**Search over biaxial strain in the (001) plane for a chosen strain normal to the plane of GaInAsP (Pmm2)**

Runs with MACE-MPA-0+D3(BJ) in MACE are used to find the biaxial strain in the (001) plane at which GaInAsP (Pmm2) reaches a strain normal to the plane of -0.922 %. A deviation of up to 0.200 % is accepted. Calculations are available only at -1.5, -0.75, +0.75 and +1.5 %.

The search starts at +1.5 %. The result is -1.832 %. A result that is too low calls for a change of setting. The change is chosen because a crystal that is stretched in a plane usually gets thinner across it. -0.75 % is taken next. It yields 0.958 %. By a straight line through the last two results, the target lies at about +0.77 %. Of the available settings, +0.75 % is nearest. It yields -0.951 %. This is within the tolerance. The search ends here.